The aim is to find, among 14 point defects in crystals that contain niobium, a crystal with a defect formation energy of 6.86 eV, allowing 0.40 eV. Calculations with r2SCAN in VASP 6.6.1 are done for one candidate after another. Earlier calculations provide the maximum shift of a host atom for all of the candidates, summarised in the table that follows.

| candidate | crystal structure | defect | max. shift of a host atom (Å) |
|---|---|---|---|
| TiNbAl5Cu | P4/mmm | Cu vacancy, cell of 31 atoms | 0.1 |
| TaNb2Al9 | Immm | H interstitial, cell of 37 atoms | 0.1 |
| TaNbP2 | Cm | Ta interstitial, cell of 25 atoms | 1.5 |
| NbW4 | I4/mmm | Nb-on-W antisite (next to 4 Nb and 4 W), cell of 25 atoms | 0.0 |
| TaNb2Al12Mo | Pmmm | Al vacancy (site 3 of 6), cell of 31 atoms | 0.1 |
| Ta2NbSi6 | C222 | Si-on-Ta antisite, cell of 36 atoms | 0.3 |
| Ti3NbO8 | Cmmm | Ti vacancy (site 1 of 2), cell of 23 atoms | 0.3 |
| Ta3Nb2CN4 | P3m1 | N vacancy (site 4 of 4), cell of 39 atoms | 0.0 |
| HfTaNbC3 | Imm2 | Ta vacancy, cell of 29 atoms | 0.1 |
| LiNbO3 | R3c | Nb-on-Li antisite, cell of 40 atoms | 0.1 |
| NbAl3 | I4/mmm | Nb-on-Al antisite (site 2 of 2), cell of 36 atoms | 0.0 |
| TiTa3Nb2C3 | Cm | C vacancy (next to 1 Nb and 5 Ta), cell of 26 atoms | 0.1 |
| Zr3Hf2NbN6 | P2/m | N vacancy (next to 2 Hf, 2 Nb and 2 Zr), cell of 23 atoms | 0.0 |
| Ta3NbO10 | P1 | Ta vacancy (site 1 of 3), cell of 27 atoms | 1.7 |

The choice of candidates is guided by earlier results for point defects in crystals that contain niobium, in which a larger maximum shift of a host atom usually came with a higher defect formation energy. The search starts with the Ta vacancy in HfTaNbC3, whose defect formation energy is found to be 5.36 eV. Since the value is too low, we move to a crystal with a larger maximum shift of a host atom, namely the Si-on-Ta antisite in Ta2NbSi6 at 0.3 Å. Its result is 4.82 eV. For the Si-on-Ta antisite in Ta2NbSi6, the value moved the wrong way despite its maximum shift of a host atom, which shows that other factors play a part. The search goes on. As the value is too low, the next candidate should have a larger maximum shift of a host atom. For the Ta interstitial in TaNbP2, with 1.5 Å, the calculation gives 6.67 eV. This crystal is therefore the one being looked for, and the search stops.